**Biaxial strain in the (10-10) plane and the mean nearest-neighbour distance of SiGe (P-6m2)**

The question addressed here is at which biaxial strain in the (10-10) plane the mean nearest-neighbour distance of SiGe (P-6m2) comes to 2.388 Å within 0.002 Å. Calculations with PBE in VASP provide the answer. Runs can be carried out at -1.5, -1, -0.5 and 0 %, and at no other setting.

The first run, at 0 %, gives 2.399 Å.

Physical reasoning fixes the next step. The present value is too high, and stretching a crystal usually moves its atoms apart, so the search continues with -1 %, giving 2.383 Å.

A straight line through the last two runs reaches the target at about -0.69 %. The nearest available setting is -0.5 %, which gives 2.391 Å.

Between the neighbouring settings -1 % and -0.5 % the result passes the target of 2.388 Å, yet neither value is within the tolerance. The best available approximation is -0.5 %, which gives 2.391 Å. Linear interpolation places the target at roughly -0.69 %.